**Tuning the volume per atom of ScInO3 (P6_3/mmc) by biaxial strain in the (0001) plane**

We looked for the biaxial strain in the (0001) plane at which the volume per atom of ScInO3 (P6_3/mmc) comes to 13.019 Å³, allowing a tolerance of 0.020 Å³. Each run used PBEsol in VASP. Calculations are available only at the following settings: -0.75, 0, +0.75 and +1.5 %.

The first run, at −0.75 %, gives 12.660 Å³.

The value so far is too low. Since stretching a crystal usually gives it more volume, the next setting to try is 0 %, which gives 12.782 Å³.

A straight-line estimate through the last two runs lands at about +1.46 %. Since +1.5 % is the nearest available setting, that was run next, giving 13.017 Å³.

That meets the target within the tolerance, which ends the search after three runs.